The goal is a maximum zone-centre phonon frequency without LO shift of 343.96 cm⁻¹, to within 10.00 cm⁻¹, among 11 crystals that contain gold. Candidates are calculated one after another with PET-MAD-S 1.6 in UPET.

Earlier calculations give the following mean nearest-neighbour distances for the candidates.

| candidate | mean nearest-neighbour distance (Å) |
|---|---|
| MgAuF3 (cubic perovskite) | 2.13 |
| Cu3AuSn4 (Pmma) | 2.65 |
| Ag2AuSb (P-3m1) | 2.90 |
| Au2PbSb2 (Cmcm) | 2.64 |
| AuP2 (P2_1/c) | 2.26 |
| La2InAu2Ge (P3m1) | 2.87 |
| Al3Ga3Au2Ir2 (Pm) | 2.52 |
| TlAuTe2 (I-4m2) | 2.91 |
| AlInAu2S4 (P222_1) | 2.34 |
| ScZnAu (P6_3/mmc) | 2.71 |
| Cs2AuPdF6 (Fm-3m) | 2.31 |

Among crystals that contain gold, a larger mean nearest-neighbour distance has mostly gone with a lower maximum zone-centre phonon frequency without LO shift in earlier results, and the search uses this. The calculation for TlAuTe2, the first candidate, yields 130.41 cm⁻¹. The value falls short of the target, so the next candidate has a smaller mean nearest-neighbour distance. Al3Ga3Au2Ir2, at 2.52 Å, gives 350.00 cm⁻¹. This is the crystal that was looked for. Total: two runs.